Setting the band gap of BaS (rock salt) by biaxial strain in the (110) plane

For BaS (rock salt), I searched for the biaxial strain in the (110) plane that gives a band gap of 3.019 eV, within 0.007 eV. The runs used HSE06 in PySCF. I took structures that had already been relaxed with PBEsol. The runs are limited to -2.4, -1.6, -0.8 and 0 %.

Starting at -0.8 %, I got 3.071 eV.

That is too high. One run doesn't show which way to go, so I made a second one at -1.6 %. It gives 3.023 eV. This one is within the tolerance. The search is finished.